Matching a desired density of states near the Fermi level within a set of crystals of space group R-3m that contain tin

The question here is which of 9 crystals of space group R-3m that contain tin has a density of states near the Fermi level of 0.247 states/eV per atom, to within 0.020 states/eV per atom. I calculated the density of states near the Fermi level of the candidates one after another with r2SCAN, using the unnamed code. For the geometries, I used structures relaxed beforehand with a different method, PBE.

The candidates and their known mean atomic masses are shown in the table below.

```json
[
  {"candidate": "Cu3Ag3Sn2", "mean atomic mass (u)": 94},
  {"candidate": "Ni3Cu3Sn2", "mean atomic mass (u)": 76},
  {"candidate": "Ni3Sn", "mean atomic mass (u)": 74},
  {"candidate": "Co3Ag3Sn2", "mean atomic mass (u)": 92},
  {"candidate": "AgAuPdSn", "mean atomic mass (u)": 132},
  {"candidate": "Co3Cu3Sn2", "mean atomic mass (u)": 76},
  {"candidate": "GeSn", "mean atomic mass (u)": 96},
  {"candidate": "Cu3Pd3Sn2", "mean atomic mass (u)": 93},
  {"candidate": "Ag3Au3Sn2", "mean atomic mass (u)": 144}
]
```

I chose candidates using a trend seen in earlier results for crystals of space group R-3m that contain tin: those with a higher mean atomic mass mostly have a lower density of states near the Fermi level.

I started the search with Co3Ag3Sn2, whose density of states near the Fermi level came out as 0.620 states/eV per atom.

The value exceeds the target. I therefore chose a candidate with a higher mean atomic mass, namely AgAuPdSn (132 u), and obtained 0.316 states/eV per atom.

A straight line through the last two results puts the target at a mean atomic mass of about 141 u. Of the remaining candidates, Ag3Au3Sn2 comes closest, at 144 u, and it gave 0.241 states/eV per atom.

With 0.241 states/eV per atom, Ag3Au3Sn2 lies within the tolerance of the target. The search took three runs.